For Bi2Te2Se (single layer), the biaxial strain in its plane giving a film height of 7.203 Å, to within 0.010 Å, was sought through a series of calculations with PBE in GPAW 26.7.0. Calculations could be carried out only at 0, +1, +2 and +3 %.

Starting at +1 %, the calculation returned 7.356 Å.
The result exceeded the target, but one run alone did not indicate the direction. A second run at +3 % gave 7.198 Å.
The target of 7.203 Å was thereby met within the tolerance, and the search ended after two runs.
Interpolation between the runs placed the exact value of 7.203 Å at roughly +2.94 %.